Search over pressure for a target lattice parameter c of Al7GaN8 (P3m1)

The lattice parameter c of Al7GaN8 (P3m1) was to be brought to 20.08 Å, within 0.01 Å, by choice of the pressure. The runs used PBE in VASP. No runs were possible between or beyond the listed settings, which were 0, 1.5, 3 and 4.5 GPa.

A first run at 0 GPa gave 20.19 Å. The next setting, 3 GPa, was chosen on the side indicated by the fact that pressure usually shortens the lattice parameters, as the value so far was too high. It gave 20.08 Å. The value lay within the tolerance, which ended the search.